Here we look for the thickness of a hydrogen-capped film with (11-20) faces at which the electron affinity of Si3Ge (P3m1) equals 3.26 eV, within 0.03 eV, based on LDA calculations in GPAW. Runs are available only at the following settings: 3.8, 5.8, 7.7 and 9.6 Å.

Starting at 9.6 Å, the calculation gives 3.59 eV. A first run at the edge of the range gave too high a value. There is nothing further out to try, so the search moves inward to 7.7 Å, which yields 3.40 eV.

The last step went the right way but not far enough, so the next run goes further, to 5.8 Å. It gives 3.25 eV. This result is close enough to the target of 3.26 eV, and the search stops after three runs.